# Adjusting the minimum direct gap of Sr2HfTiO6 (Amm2) by varying the biaxial strain in the (001) plane

In this example we ask at which biaxial strain in the (001) plane the minimum direct gap of Sr2HfTiO6 (Amm2) reaches 2.813 eV, within 0.005 eV. We answer the question with calculations using LDA in GPAW 26.7.0. The calculations can be carried out only at the following settings: -0.75, 0, +0.75 and +1.5 %.

We begin at 0 % and obtain 2.872 eV. So far the result is too high. To find out which direction lowers it, we try +1.5 % and obtain 2.813 eV. With this result the target is met within the tolerance. In total the search required two runs.